### Finding the biaxial strain in the (0001) plane that sets the volume per atom of Sb2TeSeS (R3m)

Which biaxial strain in the (0001) plane brings the volume per atom of Sb2TeSeS (R3m) to 27.96 Å³ within 0.03 Å³? Runs with PBE+D3 in SIESTA 5.4.2 answer this. We can only run the calculations at -0.75, 0, +0.75 and +1.5 %.

First run: 0 %, giving 28.14 Å³.
The current value is too high, and stretching a crystal usually gives it more volume. We therefore try -0.75 % and get 27.94 Å³.
This is within the tolerance, so the search ends.
An interpolation between runs puts exactly 27.96 Å³ at about -0.675 %.